### Finding the biaxial strain in the plane normal to [001] that gives C (diamond) its desired volume per atom

At which biaxial strain in the plane normal to [001] does the volume per atom of C (diamond) reach 5.36 Å³, within 0.02 Å³? Calculations with LDA in the unnamed code are used to answer this question. Within this study, a crystal can be computed at -3, -2.5, -2, -1.5, -1, -0.5, 0, +0.5, +1, +1.5, +2, +2.5 and +3 % only.

An initial run is made at +2 %, and it gives 5.70 Å³.

It is well established that stretching a crystal usually gives it more volume. As the current result was too high, the setting -0.5 % was the sensible next choice, and it returned 5.46 Å³.

A straight line through the previous two results meets the target at approximately -1.54 %. Running at the nearest available setting, -1.5 %, gives 5.36 Å³.

With this result inside the tolerance, the search is complete after three runs.